## Identification of a crystal of prescribed bulk modulus among crystals that contain sulfur

A bulk modulus of 54.4 GPa, within 1.0 GPa, was sought among 13 crystals that contain sulfur by calculating one candidate at a time with Stillinger-Weber in LAMMPS.

For each candidate, the mean nearest-neighbour distance is known from previous calculations and is shown in the table below.

\begin{tabular}{lrr}
\hline
candidate & structure & mean nearest-neighbour distance (Å) \\
\hline
ZnHg2SeS2 & I-4m2 & 2.467 \\
Cd3TeS2 & I-4m2 & 2.586 \\
Zn3CdHg2S6 & Cm & 2.386 \\
Zn4CdTeS4 & R3m & 2.398 \\
Zn5CdS6 & P3m1 & 2.348 \\
ZnCd3SeS3 & Imm2 & 2.456 \\
Hg2SeS & Cm & 2.562 \\
Hg6Te2Se3S & P3m1 & 2.637 \\
Zn2Cd2SeS3 & Fmm2 & 2.426 \\
Zn4Cd4Te5S3 & P3m1 & 2.552 \\
Zn3CdTe2S2 & Cmm2 & 2.478 \\
Cd6Se5S & P3m1 & 2.593 \\
Zn4Hg4Se3S5 & Cm & 2.421 \\
\hline
\end{tabular}

For crystals that contain sulfur, earlier results indicate that the bulk modulus is mostly lower where the mean nearest-neighbour distance is larger. This was taken into account when the candidates were chosen.

A value of 96.7 GPa was obtained for the first candidate, Zn4CdTeS4. As the value exceeded the target, Cd6Se5S, whose mean nearest-neighbour distance is larger at 2.593 Å, was calculated next and gave 54.8 GPa. This crystal is thus the one that was looked for, and no further candidates were calculated.